Objective: the strain along [0001] under uniaxial stress at which Al2GaInP4 (R3m) has a mean nearest-neighbour distance of 2.368 Å, to within 0.001 Å. Method: PET-OMat-S+D3(BJ) as implemented in UPET 0.3.1. Calculations are available only at the following settings: -1.5, -0.75, 0, +0.75 and +1.5 %.

Starting at -1.5 %, the calculation returns 2.361 Å. The current value is too low. Since stretching a crystal usually moves its atoms apart, the next run uses -0.75 % and gives 2.368 Å. This agrees with the target within the tolerance. The search ends after two runs.